Among 9 crystals of space group P-6m2, one with an effective hole mass of 0.530 mₑ, within 0.040 mₑ, was sought. The effective hole mass was calculated for one candidate at a time with GPAW at the LDA level. All structures had been relaxed previously, using rev-vdW-DF2.

For each candidate, the band gap was determined in earlier calculations. These values are listed in the following table.

| candidate | band gap (eV) |
|---|---|
| Ga2PBr | 0.70 |
| Mo2Te3Se | 0.33 |
| CrWSe4 | 0.32 |
| WMoO4 | 0.41 |
| WMo3S8 | 0.80 |
| W3MoSe8 | 0.88 |
| CrMoSe4 | 0.36 |
| AlGaB2N4 | 1.44 |
| W2Te3Se | 0.39 |

For crystals of space group P-6m2, it was found earlier that the effective hole mass is mostly smaller where the band gap is larger. This trend is used in selecting candidates.

Mo2Te3Se was calculated first, yielding an effective hole mass of 1.481 mₑ.

The value exceeds the target. Accordingly, AlGaB2N4, whose band gap is larger at 1.44 eV, was calculated next and yielded 0.528 mₑ.

This crystal is therefore the one that was sought, and the search is ended.